Candidates are calculated one after another until one has a mean nearest-neighbour distance of 1.76 Å, within 0.04 Å. The pool holds 11 crystals that contain scandium. The method is SevenNet-l3i5 in SevenNet. The mean atomic mass of each candidate is already known. The table lists it.

| candidate | structure | mean atomic mass (u) |
|---|---|---|
| ScIn3Fe2S8 | R-3m | 54.1 |
| Sc3GaO6 | R3 | 30.1 |
| Ca2ScNbO6 | P4/mmm | 31.4 |
| ScAu2 | I4/mmm | 146.3 |
| LuScAl2O6 | Imm2 | 37.0 |
| ScInSi2O7 | C2 | 29.8 |
| ScAlGaN3 | Imm2 | 30.6 |
| ScIr2 | cubic Laves | 143.1 |
| SrSc2ZrO6 | I-42m | 36.5 |
| LuScSi2O7 | C2 | 35.3 |
| YSc2N3 | I4/mmm | 36.8 |

Among crystals that contain scandium, a higher mean atomic mass mostly goes with a larger mean nearest-neighbour distance. This rule comes from earlier results. It is used to pick the next candidate.

1. The search starts with Ca2ScNbO6. The result is 2.13 Å.
2. This is above the target. The next candidate should have a lower mean atomic mass. The choice is Sc3GaO6 (30.1 u), which gives 2.03 Å.
3. The value is too high. The search moves to a lower mean atomic mass. For ScInSi2O7, with 29.8 u, the result is 1.73 Å.

This is the crystal sought. The search stops after three runs.